Among 9 crystals of two elements, the aim was a band gap of 3.7 eV to within 0.2 eV. Each candidate was calculated in turn with DD-r2SCANH in VASP 6.6.1. Before these calculations, the crystal structures were relaxed with PBEsol.

The mean atomic mass was already known for each candidate and is listed below.

```
candidate    structure  mean atomic mass (u)
ZnSe       zinc blende                    72
Al2O3             Cmcm                    20
SnSe2             Fdd2                    92
GaN           wurtzite                    42
Al2O3             R-3c                    20
CdSe       zinc blende                    96
TlCl         rock salt                   120
Al2O3           I4/mmm                    20
GeSe2            I-42d                    77
```

In earlier results for crystals of two elements, the band gap was mostly smaller when the mean atomic mass was higher. The candidates were chosen with this in mind. The band gap of SnSe2, the first candidate, was 2.3 eV. To bring the value up, we picked GeSe2, with a lower mean atomic mass of 77 u, and obtained 2.6 eV. Too low: the next choice was GaN, whose mean atomic mass was lower at 42 u. The result was 3.6 eV. That matched the target of 3.7 eV, so the search stopped after three runs.